# Adjusting biaxial strain in the (001) plane to reach a chosen mean nearest-neighbour distance for ZrTi4N5 (Immm)

For ZrTi4N5 (Immm), at which biaxial strain in the (001) plane does the mean nearest-neighbour distance come to 2.1490 Å within 0.0010 Å? This is settled by PBE calculations in VASP 6.6.1. We can run at -1, 0, +1 and +2 % and at no other settings.

Starting at 0 %, the result is 2.1303 Å. Current result too low. Physically, stretching a crystal usually moves its atoms apart. That points towards +1 %, which returns 2.1395 Å. The last two runs, joined by a straight line, point to roughly +2.0 %. Running at +2 %, the nearest available, gives 2.1494 Å. That is near enough to 2.1490 Å. Search finished after three runs.

The runs above are tabulated here in the sequence they were done.

| strain (%) | mean nearest-neighbour distance (Å) |
|---|---|
| 0 | 2.1303 |
| 1 | 2.1395 |
| 2 | 2.1494 |